To identify a crystal with a formation energy of -1.531 eV/atom (tolerance 0.100 eV/atom) among 14 crystals of four elements, PBEsol calculations were run in Quantum ESPRESSO for one candidate at a time. The table below gives the mean nearest-neighbour distance for each candidate, as obtained in previous calculations.

```
candidate	mean nearest-neighbour distance (Å)
Ba2ScTiO6 (Fm-3m)	2.1580
GaInSbAs (Pmm2)	2.5797
AlGa4In3P8 (Pm)	2.3876
La4ZrHf2O12 (R-3)	2.1359
HfTi2NbSi8 (Amm2)	2.5086
LiScRu2O6 (I-42m)	1.9865
AlInCu2O4 (R-3m)	1.8909
Mn2Ni4AuSi (R-3m)	2.3798
Ti2NbWO8 (Immm)	1.9701
Hf2NbVN4 (P-6m2)	2.1663
ZnCdNi4O8 (F-43m)	1.9535
Zn3Hg2SeS4 (R3m)	2.3668
LaCdPO (R-3m)	2.4416
Ti2Ta4C3N3 (P-62m)	2.1990
```

For crystals of four elements, previous results indicated that a larger mean nearest-neighbour distance was mostly accompanied by a higher formation energy. This trend was used to choose the next candidate.

Starting with Mn2Ni4AuSi, we obtained -0.212 eV/atom. As the last result was too high, the search moved to a smaller mean nearest-neighbour distance and took La4ZrHf2O12 (2.1359 Å), giving -3.585 eV/atom. A linear estimate from the two most recent results put the target near a mean nearest-neighbour distance of 2.2844 Å. The closest remaining candidate was Zn3Hg2SeS4, with 2.3668 Å, which yielded -0.513 eV/atom. Since the value exceeded the target, the next candidate had a smaller mean nearest-neighbour distance. This was Ba2ScTiO6 (2.1580 Å), which gave -3.076 eV/atom. Since the value fell short of the target, the next candidate had a larger mean nearest-neighbour distance. This was Ti2Ta4C3N3 (2.1990 Å), which gave -0.833 eV/atom. The result was too high, so a crystal with a smaller mean nearest-neighbour distance was chosen next: Hf2NbVN4, with a mean nearest-neighbour distance of 2.1663 Å. It gave -1.515 eV/atom. This crystal met the requirement, and the search ended after six runs.